One candidate at a time, the density of 12 crystals of three elements is calculated with r2SCAN+rVV10 in VASP until one lies within 0.20 g/cm³ of 9.88 g/cm³. Each candidate's mean atomic mass, known beforehand, appears in the table below.

| candidate | structure | mean atomic mass (u) |
|---|---|---|
| NbW2Si6 | C222 | 70 |
| KNbO3 | R3m | 36 |
| InH2N | P3m1 | 33 |
| TaRuP2 | Pmm2 | 86 |
| CdSn3O4 | Amm2 | 67 |
| SiGe2C | P-6m2 | 46 |
| MgBeC4 | Cmmm | 14 |
| Co3NiSi8 | Pm-3m | 38 |
| InB2N3 | Fmm2 | 30 |
| Lu2MgTa | Heusler | 139 |
| La3InO | Pm-3m | 110 |
| CoH2O2 | P-3m1 | 19 |

The choice draws on earlier results for crystals of three elements: those with a higher mean atomic mass mostly show a higher density. Starting with La3InO, the calculation gives 7.00 g/cm³. With the result too low, Lu2MgTa is chosen for its higher mean atomic mass of 139 u. It yields 10.01 g/cm³. Its value matches the target of 9.88 g/cm³ within the tolerance, so the search ends here.